So, for Na2Au2TeSe (P4mm): which pressure brings its lattice parameter c to 7.1391 Å, to within 0.0030 Å? We'll work it out with LDA, using SIESTA. The runs are limited to 0, 0.5, 1 and 1.5 GPa, with nothing in between.

First try: 0 GPa, which gives 7.1781 Å. We know that pressure usually shortens the lattice parameters. With the current value too high, the sensible next step is 0.5 GPa, and that gives 7.1620 Å. A linear estimate based on the last two runs says about 1.21 GPa. The nearest setting we have is 1 GPa, giving 7.1399 Å. This is close enough to 7.1391 Å, within the tolerance, so the search is done after three runs.